Which of the crystals that contain niobium reaches a given formation energy

This part of the data set asks which of 10 crystals that contain niobium has a formation energy of -2.6370 eV/atom, within 0.1000 eV/atom. The formation energy is calculated for one candidate at a time with PBEsol in VASP. The following table collects the volume per atom of the candidates, as found in earlier calculations.

```
candidate	volume per atom (Å³)
HfTaNbN3 (Amm2)	10.94
TaNb2VO8 (Pm)	11.30
Ta3Nb2N5 (Amm2)	10.65
HfNbO4 (R-3m)	10.33
TaNbAs2P2 (Cm)	16.65
Hf2NbN3 (Cmcm)	11.06
NbCuAg2O4 (P-6m2)	13.06
LaTiTaNbO8 (P2)	12.41
Hf3Nb2Al3 (P6_3/mcm)	18.37
Mg2ScNbO6 (P4/mmm)	12.43
```

Within crystals that contain niobium, previous results show a link between the two properties: a larger volume per atom mostly means a higher formation energy. The next candidate is chosen with this in mind. The first candidate is HfNbO4, and its formation energy comes out as -3.0444 eV/atom. The last result is too low, so a crystal with a larger volume per atom is next: TaNb2VO8, whose volume per atom is 11.30 Å³. It gives -2.6522 eV/atom. This is the crystal that was looked for, found after two runs.